The task is to find, among 13 crystals of space group P3m1 that contain nitrogen, a crystal whose elastic constant C44 lies within 5.00 GPa of 46.76 GPa. Candidates are calculated one after the other with MACE-MPA-0 in MACE.

For each candidate, the formation energy is already known from earlier calculations and is given below.

```
candidate,formation energy (eV/atom)
ZrNbCrN3,-1.0248
MgGeN2,-0.4471
Al2Ga4As5N,-0.2708
Co2BrN,0.0999
HfCr2WN4,-0.5828
Al2Ga2PN3,-0.7456
TiVCN,-0.9880
ZrMoCN,-0.5089
MgGeAsN,-0.4044
HfTa4NbC2N4,-0.8097
Ti5NbC3N3,-1.2716
HfNbCrN3,-1.0813
AlIn5PN5,-0.1148
```

Since earlier results for crystals of space group P3m1 that contain nitrogen show that those with a higher formation energy mostly have a lower elastic constant C44, the formation energy of each candidate offered a guide to where its elastic constant C44 would lie.

The first candidate is TiVCN, and its elastic constant C44 comes out as 115.34 GPa. The result is too high. Turning to a higher formation energy, the next candidate is MgGeN2 (−0.4471 eV/atom), which gives 53.97 GPa. The last two results, joined by a straight line, point to a formation energy of about −0.3836 eV/atom. Running MgGeAsN (−0.4044 eV/atom), the nearest remaining, gives 23.03 GPa. Taken together, the results so far and the rule that guided the search place the formation energy of the wanted crystal between −0.4471 eV/atom and −0.4044 eV/atom. None of the candidates still untried falls within that interval, so the search ends here after three runs. The closest result was that of MgGeN2, at 53.97 GPa.